This section records a search among 14 crystals that contain sodium for one with a formation energy of -0.918 eV/atom, with a tolerance of 0.080 eV/atom. Candidates are calculated one after another with PBEsol using the unnamed plane-wave code. Values of the volume per atom for all candidates, obtained in earlier calculations, are collected in the table below.

\begin{tabular}{lr}
\hline
candidate & volume per atom (Å³) \\
\hline
Na6WSiO8 (P2) & 11.719 \\
Na6CdBr8 (Fm-3m) & 27.564 \\
NaLuRhSb (P4\_222) & 20.384 \\
NaGaTe2 (I4/mcm) & 27.657 \\
Na4AuPd3Pb4 (C222) & 22.366 \\
NaLiAl2O4 (C2/m) & 8.852 \\
NaBi2 (cubic Laves) & 33.511 \\
Na3Sn (I4/mmm) & 27.396 \\
KNa2LiO2 (I4mm) & 16.250 \\
Na4HgP2 (R-3m) & 25.889 \\
Na4Mg4SbP3 (Cm) & 26.166 \\
Na3Li3CdBr8 (C2/m) & 24.654 \\
Na8TiSn3O12 (C2) & 11.860 \\
NaH2N (Fddd) & 11.258 \\
\hline
\end{tabular}

For crystals that contain sodium, previous results indicate that the volume per atom and the formation energy tend to rise together, a larger volume per atom mostly accompanying a higher formation energy. The next candidate is chosen with this in mind. The search starts with Na6WSiO8, which gives -2.060 eV/atom. Since the result falls short of the target, Na4AuPd3Pb4 is chosen next for its larger volume per atom of 22.366 Å³. Its value is -0.265 eV/atom. Joining the last two results by a straight line gives a volume per atom of about 18.493 Å³ for the target. NaLuRhSb, with 20.384 Å³, is the closest of those remaining and gives -0.379 eV/atom. The value is too high. A crystal with a smaller volume per atom is taken next, KNa2LiO2 (16.250 Å³), and gives -1.266 eV/atom. The search was closed after four runs without a match. On the results so far and the rule guiding the search, the crystal sought should have a volume per atom between 16.250 Å³ and 20.384 Å³, yet none of the untried candidates falls within that interval. The closest value found was that of KNa2LiO2, at -1.266 eV/atom.